Calculations with PBEsol+DMFT in w2dynamics 1.1.5 on the bands of Quantum ESPRESSO 7.5 are used to search 10 crystals that contain nitrogen for a Sommerfeld coefficient of 2.431 mJ/(K²·mol of atoms), within 0.200 mJ/(K²·mol of atoms). One candidate is calculated at a time. The geometries were taken from an earlier relaxation with PBEsol. DMFT describes the paramagnet at 600 K.

The candidates and their quasiparticle mass enhancement, as obtained in earlier calculations, are listed in the table below.

| candidate | mass enhancement |
|---|---|
| WMoN2 (P3m1) | 1.1 |
| Sr3MnN3 (P6_3/m) | 2.8 |
| Zr2HfTiN2 (Amm2) | 1.1 |
| MoN (rock salt) | 1.2 |
| HfTi3CN3 (Pm-3m) | 1.1 |
| ZrVMoN3 (Imm2) | 1.2 |
| TiTa3N2 (P3m1) | 1.0 |
| NbN (WC type) | 1.1 |
| Fe3N (P-6m2) | 2.3 |
| Ta3V2N5 (P-6m2) | 1.2 |

For crystals that contain nitrogen, earlier results indicate that the Sommerfeld coefficient is mostly larger where the quasiparticle mass enhancement is larger. This trend is used to select the next candidate.

The initial candidate is Zr2HfTiN2, which gives 1.308 mJ/(K²·mol of atoms). With the result too low, a candidate with a larger quasiparticle mass enhancement is selected, namely MoN at 1.2. It yields 2.460 mJ/(K²·mol of atoms). MoN meets the target with 2.460 mJ/(K²·mol of atoms), after two runs.